TiO2 (I4_1/amd): setting the minimum optical phonon frequency by changing the biaxial strain in the (100) plane

The target is a minimum optical phonon frequency of 102.2 cm⁻¹ for TiO2 (I4_1/amd), with a tolerance of 3.0 cm⁻¹. The biaxial strain in the (100) plane is varied, and each setting is calculated with SevenNet-l3i5 in SevenNet 0.13.0. Only the values -3, -2, -1 and 0 % can be sampled in the calculations.

The search begins at -2 %, which gives 76.8 cm⁻¹. The result is below the target. A single run cannot show the direction, so the next run is at -1 %. It gives 91.3 cm⁻¹. From a straight line through the last two points, the target lies at about -0.2 %. The run at 0 % gives 102.7 cm⁻¹. This value is close enough to the target. The search is complete after three runs.

Below is the full list of runs, in the order in which they were made.

```
strain (%)	min. optical phonon at Γ (cm⁻¹)
-2	76.8
-1	91.3
0	102.7
```